At which pressure does the lattice parameter c of Ag2SnPbO4 (P-6m2) reach 9.52 Å, within 0.01 Å? We answer this with PBEsol calculations in SIESTA. We can only run the calculations at 0, 3, 6, 9 and 12 GPa.

At 0 GPa, the first run gives 9.70 Å. The value so far is too high. Since pressure usually shortens the lattice parameters, the next setting is 3 GPa. It gives 9.63 Å.

A straight line through the last two points gives about 7.7 GPa. The nearest available setting is 9 GPa. It yields 9.52 Å. This is within the tolerance, so the search ends.

Below is the full list of runs, in the order they were made.

```
pressure (GPa)	c (Å)
0	9.70
3	9.63
9	9.52
```